**Which of the crystals that contain beryllium has the minimum direct gap we are after?**

Here we search for a minimum direct gap of 5.11 eV, within 0.30 eV, among 13 crystals that contain beryllium. Candidates are calculated one at a time with PBEsol in GPAW. The structures used here come from an earlier relaxation with r2SCAN. The following table gives the known mean atomic mass for each candidate.

| candidate | structure | mean atomic mass (u) |
|---|---|---|
| BeCd2Se3 | Cc | 78 |
| BeAl2SiP4 | I-42m | 27 |
| Be4SeS3 | P-43m | 26 |
| Zn2BeSeS2 | P3m1 | 47 |
| Zn3BeS4 | P3m1 | 42 |
| BeCd2SeS2 | P3m1 | 63 |
| BeO | P4_2/mnm | 13 |
| BeTeO4 | I-4 | 33 |
| BeSO4 | I-4 | 18 |
| MgBe2N2 | P-3m1 | 14 |
| ZnBeTeSe | Pmm2 | 70 |
| BeCd2Se3 | P3m1 | 78 |
| BeAl2SiAs4 | I-42m | 49 |

Among crystals that contain beryllium, earlier results show the minimum direct gap mostly falling as the mean atomic mass rises: a higher mean atomic mass usually means a smaller minimum direct gap. This guides the search. First we calculate BeCd2Se3 (P3m1) and obtain 0.79 eV. Since we are below the target, we move to a lower mean atomic mass and try BeTeO4, with a mean atomic mass of 33 u. This gives 3.35 eV. The result is below the target. We therefore pick a crystal with a lower mean atomic mass, MgBe2N2 (14 u), and get 5.07 eV. The result is within the tolerance, and this crystal is the one the search was after.